The target was a minimum direct gap of 2.842 eV, within 0.100 eV. The candidates were 15 crystals of space group R3m. I calculated one at a time, with r2SCAN in VASP 6.6.1. I didn't relax the structures with the method used here. They had been relaxed with PBEsol beforehand.

Each candidate's mean atomic mass was already available:

| candidate | mean atomic mass (u) |
|---|---|
| ZrTiGe2O6 | 38 |
| LiCoSeO | 40 |
| GaAlN2 | 31 |
| K2TaNbO6 | 45 |
| LiAlS2 | 25 |
| AlGaIn2As4 | 78 |
| Ga4AsP3 | 56 |
| AlGaIn2N4 | 48 |
| Ga4InP5 | 55 |
| CsLiTaNbO6 | 51 |
| Be3Hg2Se3S2 | 73 |
| GaIn3P4 | 67 |
| GaBP2 | 36 |
| CdHgSeS | 106 |
| AlGaIn2P4 | 56 |

Among crystals of space group R3m, a higher mean atomic mass mostly goes with a smaller minimum direct gap. That guides the choice here. The first run was for K2TaNbO6. It gave a minimum direct gap of 2.423 eV. That falls short. A crystal with a lower mean atomic mass should help, so I ran ZrTiGe2O6, whose mean atomic mass is 38 u. It gave 2.882 eV. That matches 2.842 eV within the tolerance. This is the one. It took two runs.